Here the task is to find the strain along [001] under uniaxial stress that brings the band gap of LiF (rock salt) to 13.45 eV, with a tolerance of 0.01 eV. The runs are done with G0W0@PBE in VASP 6.6.1. For the structures I relied on a prior relaxation with PBEsol, a separate method from the one behind these numbers. I can only run the calculation at 0, +0.5, +1 and +1.5 %, so I will restrict the search to these settings.

To start, I take 0 % and get 13.53 eV. My first run used a setting at one end of the range, and the value came out too high. That leaves settings on one side only, so I try +0.5 % next, which gives 13.49 eV. A straight line through the last two runs reaches the target at about +1.00 %. The nearest setting available is +1 %, which gives 13.45 eV. The result lies within the tolerance of the target, so I am done after three runs.